**Debye temperature among crystals that contain tungsten**

Goal: find, among 12 crystals that contain tungsten, a crystal whose Debye temperature is within 10.00 K of 352.99 K. The Debye temperature of each candidate is calculated separately with PBEsol in the unnamed code.

The following table gives the known mean atomic mass of every candidate.

| candidate | mean atomic mass (u) |
|---|---|
| NbW8 (I4/mmm) | 173.7 |
| TiTaAlW (P4mm) | 109.9 |
| W3Ge4 (I4/mmm) | 120.3 |
| ReW3 (P4_2/mmc) | 184.4 |
| TiW2CN2 (Cm) | 75.9 |
| TiTaWC3 (Imm2) | 74.8 |
| TaW2Mo (F-43m) | 161.1 |
| WSn3O8 (Immm) | 55.7 |
| VWO4 (I-4m2) | 49.8 |
| WMoB (P3m1) | 96.9 |
| Ta2WCN2 (Pm) | 97.6 |
| ReW3 (P2/m) | 184.4 |

The search draws on a trend seen earlier for crystals that contain tungsten: a higher mean atomic mass mostly comes with a lower Debye temperature. The first candidate is TaW2Mo, with a Debye temperature of 365.07 K. Above target, so the search moves to NbW8, with a higher mean atomic mass (173.7 u), and obtains 376.10 K. The result for NbW8 departs from the expected trend, which shows that the mean atomic mass is only a rough guide. The search proceeds. To bring the value down, ReW3 (P4_2/mmc) is chosen for its higher mean atomic mass of 184.4 u. It yields 355.10 K. This crystal meets the target of 352.99 K, and the search stops here.